The goal is a minimum direct gap of 5.23 eV, within 0.20 eV. The candidates are 10 crystals that contain aluminium. We compute them one by one using r2SCAN in GPAW 26.7.0.

Each candidate comes with a known mean atomic mass. The table shows these values.

| candidate | structure | mean atomic mass (u) |
|---|---|---|
| Al6SbAs2P3 | Cm | 43.87 |
| Al5AsP4 | Cm | 33.37 |
| AlInO3 | P6_3/mmc | 37.96 |
| KAlTeS | Pmm2 | 56.44 |
| AlPO4 | C222_1 | 20.33 |
| Al4As3P | P-43m | 45.46 |
| Al2CO | P-6m2 | 20.49 |
| SrAl2PbO6 | I-42m | 44.48 |
| YScAlN3 | Pm | 33.81 |
| Al3P2N | P3m1 | 26.15 |

For crystals that contain aluminium, a higher mean atomic mass mostly goes with a smaller minimum direct gap. That is what earlier results show. So it guides which candidate we pick.

First up is Al6SbAs2P3, which gives 1.16 eV. Too low. We move to Al2CO, whose mean atomic mass is lower at 20.49 u. That gives 2.50 eV. We fell short. So we pick AlPO4, which has a lower mean atomic mass of 20.33 u. The result is 6.36 eV. Start with the rule that guided the search. Combined with our results, it says the mean atomic mass should lie between 20.33 u and 20.49 u. Then compare that with the candidates still untried. There is no overlap. The nearest we came was 6.36 eV, for AlPO4. So we stop here without finding the crystal we wanted.